## Searching among crystals that contain silver for a chosen bulk modulus

This search asks which of 13 crystals that contain silver reaches a bulk modulus of 42 GPa, with a tolerance of 4 GPa. The calculations use PET-OMAD-S in UPET and treat the candidates one by one. We can draw on earlier calculations here, since they give the volume per atom of every candidate. The table that follows summarizes them.

```
candidate     structure  volume per atom (Å³)
Cu3Ag3SnSb         Pmm2                  16.4
Cs2InAgI6        P4/mmm                  40.3
Sc2GaAg          P4/mmm                  18.8
AgAu6              C2/m                  16.9
Ag3Rh        Cu3Au type                  15.8
AgIr3        Cu3Au type                  14.6
BeAg2SnSe4        I-42m                  23.8
Li2Al3AgTe6        P31m                  26.1
Ag6AsPS8             Pm                  21.2
LiAg           I4_1/amd                  15.5
Ag4Au              R-3m                  16.7
Al2Ag2SeS3           C2                  21.5
AgI           rock salt                  26.8
```

We can let earlier results guide the search. Among crystals that contain silver, those with a larger volume per atom have mostly shown a lower bulk modulus. For Al2Ag2SeS3, the first candidate, the result is 67 GPa. This is too high, so we next try a crystal with a larger volume per atom: BeAg2SnSe4, whose volume per atom is 23.8 Å³. It gives 57 GPa. From a linear estimate based on the last two results, the target lies at a volume per atom of about 27.3 Å³. Among those left, AgI is nearest (26.8 Å³) and gives 43 GPa. Since this result falls within the tolerance, we have found the crystal that matches 42 GPa, after three runs.